A search among crystals of space group Pmmm for a prescribed maximum atomic spin moment

The target is a maximum atomic spin moment of 3.175 μB ± 0.070 μB. Among 12 crystals of space group Pmmm, candidates are calculated one by one using LDA (VWN) (FLEUR). Input structures were relaxed with PBE in a separate step. Previously calculated densities of states near the Fermi level for all candidates are as follows.

```
candidate  DOS within 0.2 eV of the Fermi level (states/eV per atom)
CoNiPdPt                                                        1.52
CoNi2Cu3                                                        0.86
FeNiPtRe                                                        1.42
FeCoNiPt                                                        0.78
MnCoPdPt                                                        1.32
CoAgPdPt                                                        1.55
MnFeNi2                                                         1.12
GdZn3                                                           0.90
MnFe2Co                                                         1.99
FeNiPdPt                                                        0.93
MnFeNiPt                                                        1.25
CoPdPtRu                                                        1.64
```

Among crystals of space group Pmmm, previous calculations indicate that those with a higher density of states near the Fermi level mostly have a smaller maximum atomic spin moment, which is used to select the next candidate.

The search starts with MnFe2Co: 0.000 μB.

The value falls short of the target. MnFeNiPt, whose density of states near the Fermi level is lower at 1.25 states/eV per atom, is calculated next. It gives 3.163 μB.

The crystal therefore matches the target of 3.175 μB within tolerance, after two runs.